Here we search 11 crystals that contain tungsten for a minimum direct gap of 2.4 eV, allowing 0.1 eV. The calculations use LDA in GPAW and treat one candidate at a time. The crystal structures used here had been relaxed beforehand with PBE+D3(BJ).

The table below lists the mean atomic mass of each candidate, which is already known.

| candidate | structure | mean atomic mass (u) |
|---|---|---|
| WMoSe4 | Cc | 99 |
| CrWO6 | Pm | 41 |
| WMo3S8 | Cm | 61 |
| W2TeS3 | Pmn2_1 | 99 |
| WS3 | P4/ncc | 70 |
| WMoSeS3 | Pm | 76 |
| W2TeSe3 | Pmn2_1 | 122 |
| WMoSe4 | P-3m1 | 99 |
| W4Se7S | P3m1 | 110 |
| WMoS4 | Cm | 68 |
| WSeS | Cm | 98 |

In earlier results for crystals that contain tungsten, crystals whose mean atomic mass is higher mostly have a minimum direct gap that is smaller. This gives us a reasonable order in which to try the candidates. The first candidate is W4Se7S, and its minimum direct gap comes out as 1.1 eV. The result is below the target. We therefore choose a candidate with a lower mean atomic mass, namely CrWO6 at 41 u, and obtain 2.4 eV. With this, the target of 2.4 eV is met, and the search among the crystals ends.